A screen of films with (110) faces that contain gold by surface energy

The candidates are 8 films with (110) faces that contain gold, and the target is a surface energy of 1.381 J/m², within 0.020 J/m². Calculations with PET-OMat-S in UPET 0.3.1 treat them one at a time.

Values of the mean nearest-neighbour distance, known from earlier calculations, are given for each candidate in the table below.

| candidate | crystal structure | film | mean nearest-neighbour distance (Å) |
|---|---|---|---|
| Ti2AuPt(110) | P4/mmm | 4.0 Å | 2.68 |
| VAu4(110) | I4/m | 4.5 Å | 2.74 |
| Ag8Au(110) | I4/mmm | 18.2 Å | 2.92 |
| TiZn2Ni2Au(110) | P4mm | 8.4 Å | 2.52 |
| NiAu(110) | P4/mmm | 8.3 Å | 2.62 |
| ScAuGe(110) | half-Heusler | 4.4 Å | 2.64 |
| MnZn2Au(110) | P4/mmm | 5.9 Å | 2.69 |
| In4Au(110) | Ccce | 11.3 Å | 2.85 |

Within films with (110) faces that contain gold, those with a larger mean nearest-neighbour distance have mostly shown a lower surface energy in earlier results, and the selection follows this rule.

1. The search opens with In4Au(110), at 0.437 J/m².
2. Since the result falls short of the target, the next choice is TiZn2Ni2Au(110), whose mean nearest-neighbour distance of 2.52 Å is smaller. It yields 1.402 J/m².
3. Since the result exceeds the target, the next choice is NiAu(110), whose mean nearest-neighbour distance of 2.62 Å is larger. It yields 1.367 J/m².

The search therefore ends here, with this crystal as the one sought.